**Locating a desired band gap among crystals with the half-Heusler structure**

To find a crystal among 11 crystals with the half-Heusler structure with a band gap of 2.35 eV to within 0.20 eV, sequential PBE0 calculations were carried out in PySCF. The geometries were taken from an earlier relaxation with PBEsol. For all candidates, the mean atomic mass was available beforehand and is listed below.

```
candidate  mean atomic mass (u)
TiCoSb                     76.2
VFeSb                      76.2
HfNiGe                    103.3
LiZnP                      34.4
BaHF                       52.4
SrHF                       35.9
HfNiSn                    118.6
TiCoBi                    105.3
CaHF                       20.0
VOsSb                     121.0
VRuSb                      91.3
```

Candidates were chosen according to earlier findings for crystals with the half-Heusler structure, in which a higher mean atomic mass mostly accompanied a smaller band gap.

The first candidate was HfNiSn, with a calculated band gap of 1.20 eV. The result fell short of the target, so a candidate with a lower mean atomic mass was calculated next. For HfNiGe, with 103.3 u, the result was 1.46 eV. The last two results, joined by a straight line, pointed to a mean atomic mass of about 50.9 u. Among those left, BaHF was closest at 52.4 u, and it gave 5.84 eV. A linear estimate based on the last two results gave a mean atomic mass of about 93.0 u. The candidate VRuSb, with 91.3 u, was closest and resulted in 1.86 eV. Since the value fell short of the target, the next candidate was chosen with a lower mean atomic mass. The calculation for TiCoSb (76.2 u) yielded 2.21 eV. This crystal was therefore identified as the one sought, and the search ended after five runs.